Aim of these runs: find the thickness of a film with (100) faces at which the band gap of Cs2TiIBrCl4 (I4mm) comes to 1.56 eV within 0.02 eV. Method: LDA, program: VASP. I can only run the calculations at 3.7, 7.4, 11.1 and 14.8 Å.

At 14.8 Å the first run gives 1.21 eV.

With the first run at an end of the range and its value too low, only settings on one side remain. I tried 11.1 Å and got 1.30 eV.

Still short of the target in the same direction, so next is 7.4 Å. Result: 1.51 eV.

Closer, but not there yet. I go on to 3.7 Å, which gives 1.57 eV.

This is close enough to 1.56 eV, and the search ends.

I list the runs above again in the table, in the order in which they were made.

| thickness (Å) | band gap (eV) |
|---|---|
| 14.8 | 1.21 |
| 11.1 | 1.30 |
| 7.4 | 1.51 |
| 3.7 | 1.57 |